Which of these 10 lanthanum-doped crystals reaches a change in volume per atom of 1.038 % (within 0.070 %)? We check one candidate after another with PBEsol calculations in the unnamed code.

From previous calculations, we already know the distance to the site's neighbours of every candidate. They are listed below.

\begin{tabular}{lrrr}
\hline
candidate & crystal structure & defect & mean distance to neighbours (Å) \\
\hline
GdO & zinc blende & La-doped, cell of 32 atoms & 2.39 \\
ThSiO4 & I4\_1/amd & La-doped, cell of 48 atoms & 2.46 \\
CaHf2PbO6 & Imm2 & La-doped, cell of 40 atoms & 2.46 \\
Th3Y & Cu3Au type & La-doped, cell of 32 atoms & 3.54 \\
BaCuSi2P3 & P2\_1/m & La-doped, cell of 42 atoms & 3.22 \\
Ba2Nb5O9 & P4/mmm & La-doped, cell of 32 atoms & 2.85 \\
MgZn2O3 & Cm & La-doped, cell of 36 atoms & 2.26 \\
BaMoO3 & cubic perovskite & La-doped, cell of 40 atoms & 2.77 \\
BaSrTi2O6 & Cm & La-doped, cell of 40 atoms & 2.71 \\
ThPtSn & half-Heusler & La-doped, cell of 24 atoms & 2.99 \\
\hline
\end{tabular}

Earlier results for lanthanum-doped crystals show that those with a larger distance to the site's neighbours mostly have a smaller change in volume per atom. We use that to pick the next candidate. The first candidate is La-doped BaSrTi2O6, and its change in volume per atom comes out as -0.638 %. Too low, so the next candidate should have a smaller distance to the site's neighbours. We take La-doped GdO (2.39 Å) and get 0.979 %. This is close enough to the target of 1.038 %, so the search ends with this crystal after two runs.